The question is which of 11 crystals of three elements has an effective hole mass of 0.55 mₑ, to within 0.05 mₑ. To answer it, we calculate the effective hole mass candidate by candidate, using r2SCAN in the unnamed code.

Each candidate's band gap is known from earlier calculations, as shown in this table:

\begin{tabular}{lrr}
\hline
candidate & structure & band gap (eV) \\
\hline
MnCd3Te4 & P-43m & 1.13 \\
Zn3PbTe4 & P6\_3mc & 0.68 \\
Zn2HgS3 & P1 & 1.17 \\
Ca3SiSe & Imma & 0.71 \\
In5BN6 & P31m & 0.42 \\
Y3GaN4 & P-43m & 0.77 \\
Tl2SiF6 & Fm-3m & 5.37 \\
SrCaO2 & R-3m & 3.90 \\
LiAlS2 & P6\_3/mmc & 2.41 \\
YSc4N5 & I4/m & 0.42 \\
W2SO5 & P4mm & 0.86 \\
\hline
\end{tabular}

We can use a trend seen in earlier results for crystals of three elements. Those with a larger band gap mostly have a larger effective hole mass, which tells us where to look.

For Tl2SiF6, the first one we try, the effective hole mass is 1.19 mₑ. Since the result is too high, the next candidate should have a smaller band gap. We take LiAlS2 (2.41 eV) and get 0.84 mₑ. We are above the target, which points to a smaller band gap. The next candidate is Zn2HgS3, with a band gap of 1.17 eV, and it gives 0.59 mₑ. That is the crystal we wanted. The search ends here.